We search 11 crystals of space group Pmm2 for a crystal with a volume per atom of 17.6 Å³, accepting deviations up to 0.5 Å³. Each candidate is calculated separately with PBE in GPAW 26.7.0. The following table lists the mean atomic mass of each candidate, which is already known.

| candidate | mean atomic mass (u) |
|---|---|
| MgMnSeS | 48 |
| Cu6GeSn | 72 |
| Fe3Pd5 | 87 |
| Ga4BiAs3 | 89 |
| CdHgSeS | 106 |
| Nb3Cr3Ga2 | 72 |
| Nb3Zn | 86 |
| Ba2TiSnO6 | 54 |
| B4As3N | 35 |
| Ca2TiSnO6 | 34 |
| CuIrW2 | 156 |

Among crystals of space group Pmm2, a higher mean atomic mass has in earlier results mostly gone together with a larger volume per atom. The search uses this to decide which candidate to try. We begin with Ga4BiAs3, and the calculation gives 26.1 Å³. Because the last result is too high, we move to B4As3N, whose mean atomic mass of 35 u is lower. The calculation yields 11.8 Å³. By a straight line through the last two results, the target lies near a mean atomic mass of 57 u. Ba2TiSnO6 comes closest among the rest (54 u) and gives 14.0 Å³. The straight line through the last two results hits the target near 85 u in mean atomic mass. Of the crystals left, Nb3Zn is nearest, with 86 u. It comes out at 17.5 Å³. With this value inside the tolerance, the crystal sought has been found, and the search ends after four runs.